Finding the pressure at which CaPd2 (cubic Laves) reaches a target mean nearest-neighbour distance

We sought the pressure at which the mean nearest-neighbour distance of CaPd2 (cubic Laves) reaches 2.8388 Å, within 0.0040 Å, using r2SCAN calculations in GPAW 26.7.0. Only the settings 0, 4, 8 and 12 GPa are accessible in the present set of runs.

A first calculation at 0 GPa results in 2.8736 Å. At this stage the result was too high. It is known that pressure usually brings the atoms closer together, so 4 GPa was chosen next, giving 2.8404 Å. Since this result is within the tolerance, no further runs were needed. In total, the search took two runs.